Finding the pressure that gives Nb2VN3 (P-6m2) a chosen volume per atom

We seek the pressure at which Nb2VN3 (P-6m2) has a volume per atom of 9.67 Å³, to within 0.02 Å³. The answer comes from LDA calculations run in VASP 6.6.1. Calculations are available only at 0, 4, 8 and 16 GPa.

The search begins at 0 GPa, which yields 9.78 Å³. Because pressure lowers the volume per atom, the search can respond to a value that is too high in a definite way. It continues with 8 GPa. That run gives 9.57 Å³.

The last two runs define a straight line that meets the target at roughly 4.2 GPa. The setting 4 GPa lies closest to this. It gives 9.67 Å³. With this value the target is reached within the tolerance. The search is complete.